The question was which of these 8 crystals of four elements reaches a formation energy of −1.93 eV/atom, give or take 0.07 eV/atom. I worked through them one by one with r2SCAN in GPAW 26.7.0.

The mean atomic mass is already known for every candidate, and I list it below.

| candidate | structure | mean atomic mass (u) |
|---|---|---|
| CaCdPF | P4/nmm | 50.62 |
| VCu3SeS3 | R3m | 52.09 |
| HfSiSn2O8 | Pmmm | 47.67 |
| Al2GaBSb4 | Cm | 77.69 |
| ZrHf2CN2 | I4mm | 81.37 |
| PdPtIr2Si4 | Pm | 99.78 |
| Sc2HfGeO7 | Cm | 41.18 |
| Cs2Pb2Br3Cl3 | Fmmm | 102.63 |

Earlier results for crystals of four elements show that those with a higher mean atomic mass mostly have a higher formation energy, so I used that to guide my choice.

For HfSiSn2O8, my first calculation, I got −2.42 eV/atom. As the last result was too low, the search moved to a higher mean atomic mass and took VCu3SeS3 (52.09 u), giving −0.70 eV/atom. Following a straight line through the last two results, the target lies at a mean atomic mass of about 48.93 u. The nearest crystal left is CaCdPF (50.62 u), and its result was −1.94 eV/atom. So this one fits, and I did not need to look further.